### Screening crystals that contain selenium by bulk modulus

Here the question is which of 12 crystals that contain selenium has a bulk modulus of 66.0 GPa, within 2.0 GPa. To answer it, I calculate the bulk modulus with MACE-MPA-0+D3(BJ) in MACE, one crystal at a time. For each candidate, the volume per atom is known from earlier calculations and is given here.

```
candidate	structure	volume per atom (Å³)
W2MoSe2S4	Cm	18.472
In2Tl2CdAs4Se	R3m	29.451
Bi2Sb2Te3Se3	Cm	30.105
BeCd2HgSe4	Pmm2	25.330
Bi3AsSe6	Cm	26.981
Ga3In3TeSe5	Cm	28.029
InSb3Te4Se2	Cm	29.592
Zn3SeS2	C222	18.663
In3Sb3SeS8	Cm	23.026
WMoTeSe3	C2/m	21.599
In8Se7S	P3m1	29.832
In4Se3S	R3m	29.450
```

Earlier results on crystals that contain selenium link a larger volume per atom to a lower bulk modulus in most cases, and I rely on that when picking candidates. I begin the search with Bi3AsSe6 and obtain a bulk modulus of 34.7 GPa. The value falls short of the target, so I move to Zn3SeS2, whose volume per atom of 18.663 Å³ is smaller. The calculation gives 77.0 GPa. The linear estimate from the last two results is a volume per atom of about 20.826 Å³. Among the remaining crystals, WMoTeSe3 with 21.599 Å³ is nearest, and its result is 63.1 GPa. The search ends without a match. The rule that guided it, together with the results so far, places the wanted volume per atom between 18.663 Å³ and 21.599 Å³, and I have no untried candidate in that interval. Of the crystals I computed, WMoTeSe3 came closest at 63.1 GPa.